This page records a search for the biaxial strain in its plane that brings the mean nearest-neighbour distance of HfTaSn2S8 (single layer) to 2.4904 Å (tolerance 0.0009 Å), using LDA as implemented in SIESTA. The available settings are limited to -1.5, -0.75, 0, +0.75 and +1.5 %.

Starting at -1.5 %, the calculation returns 2.4862 Å.

The result up to this point is too low. Given that stretching a crystal usually moves its atoms apart, the setting 0 % is taken next, and it gives 2.4954 Å.

The last two runs, joined by a straight line, point to approximately -0.82 %. At -0.75 %, the closest available setting, the value is 2.4908 Å.

The tolerance is satisfied with this run, which concludes the search after three runs.